Which strain along [001] under uniaxial stress gives MnCo2Pb (Heusler) a Fermi velocity of 4.967 ×10⁵ m/s, allowing 0.003 ×10⁵ m/s? The answer comes from calculations with PBEsol, run in Quantum ESPRESSO 7.5. Runs can only be done at -1.5, -0.75, 0, +0.75 and +1.5 %. Nothing in between is available.

Starting at 0 %, the calculation returns 4.953 ×10⁵ m/s. This is too low, and a single run does not show which way to go. A second run at +1.5 % gives 4.892 ×10⁵ m/s. Wrong direction: the next setting is -1.5 %, on the opposite side, and it yields 4.975 ×10⁵ m/s.

The results at -1.5 % and 0 % enclose the target. At -0.75 %, between them, the calculation gives 4.968 ×10⁵ m/s. This lies within the tolerance, and the search ends. Linear interpolation between the runs places an exact 4.967 ×10⁵ m/s near -0.700 %.